# Tuning the band gap of CsLaSn2O6 (P4/mmm) through the strain along [001] under uniaxial stress

We vary the strain along [001] under uniaxial stress for CsLaSn2O6 (P4/mmm). The goal is a band gap of 3.33 eV, within 0.01 eV. The calculations use PBE0@PBE in GPAW 26.7.0. The crystal structures were relaxed beforehand with r2SCAN. Settings in between cannot be run. The allowed settings are -1.5, -1, -0.5 and 0 %.

We begin with -1 %. This gives 3.42 eV. Too high so far. A single run cannot show the direction. We therefore try -1.5 %, which gives 3.46 eV. A linear estimate from the last two runs points to about +0.12 %. We take the nearest setting, 0 %. The result is 3.33 eV. This value is close enough to the target. No further runs are needed.